# Cu2Se (Pn-3m): pressure required for a given density

The question was at which pressure the density of Cu2Se (Pn-3m) would be 5.013 g/cm³, with a tolerance of 0.020 g/cm³. It was answered by runs with PET-OMat-S in UPET. Calculations could be carried out only at 0, 1.5, 3 and 4.5 GPa.

The search began at 0 GPa, where the calculation gave 4.845 g/cm³. It was known that pressure raises the density. As the value was too low, 3 GPa was chosen next, and it gave 5.085 g/cm³.

A linear estimate from the last two runs gave about 2.1 GPa, and the calculation was therefore made at 1.5 GPa, the nearest setting, yielding 4.974 g/cm³. Neither 1.5 GPa nor 3 GPa gave a result within the tolerance, although the two settings were neighbours and their results enclosed the target of 5.013 g/cm³. Of the two, 1.5 GPa was closer, with 4.974 g/cm³. The target would have been reached at about 2.0 GPa on a straight line between them.